**Finding the strain along [0001] under uniaxial stress that gives AlCu (R-3m) a target minimum optical phonon frequency**

This search looks for the strain along [0001] under uniaxial stress that brings the minimum optical phonon frequency of AlCu (R-3m) to 164 cm⁻¹ within 2 cm⁻¹, using UPET with PET-OMat-S. The settings available for a run are -1.2, 0, +1.2 and +2.4 %, and nothing in between.

At 0 %, the first calculation comes out at 156 cm⁻¹. That is too low, and one run does not tell us which way to go, so we try −1.2 % next. It gives 168 cm⁻¹. No available setting meets the target. Neighbouring settings −1.2 % and 0 % bracket 164 cm⁻¹, yet both results fall outside the tolerance. Of the two, −1.2 % comes closest at 168 cm⁻¹, and linear interpolation puts the target near −0.8 %.